Which of the crystals of space group P4mm that contain oxygen has the wanted volume per atom

Problem: which of 11 crystals of space group P4mm that contain oxygen has a volume per atom of 10.32 Å³, within 0.20 Å³? The volume per atom is calculated with PBEsol in VASP, one candidate at a time.

Already available for every candidate is its mean atomic mass:

```
candidate   mean atomic mass (u)
WSeO6                         45
WSO6                          39
TiSnPb2O6                     68
AlCuO2                        31
BaZrCl2O2                     55
WTeO6                         51
HfSnO3                        69
ZrNbPb2O6                     69
HfNbPb2O6                     78
TaNb2AsO10                    43
SrCaTiSnO6                    39
```

For crystals of space group P4mm that contain oxygen, earlier results suggest that a higher mean atomic mass mostly comes with a larger volume per atom. The candidates are picked with this in mind.

First comes HfSnO3. Its volume per atom is 13.86 Å³. That is too high, so a crystal with a lower mean atomic mass comes next: WSeO6, with a mean atomic mass of 45 u. It gives 12.99 Å³. The result lies above the target, so AlCuO2, whose mean atomic mass is lower at 31 u, is tried. It gives 10.45 Å³. Since this result meets the target within the tolerance, this crystal is the answer.